### Setting the strain normal to the plane of WN (WC type) through the biaxial strain in the (0001) plane

I search for the biaxial strain in the (0001) plane that gives WN (WC type) a strain normal to the plane of 1.046 %, within 0.100 %. The runs use PBEsol in VASP 6.6.1. Keep in mind that the setup allows -1.6, -0.8, +0.8 and +1.6 % and nothing else.

My first run is at −0.8 %. It gives 0.525 %. At this point the result is too low, and a crystal that is stretched in a plane usually gets thinner across it. That points to −1.6 %, and the run there gives 1.111 %. This meets the target 1.046 % within the tolerance, so no further runs are needed.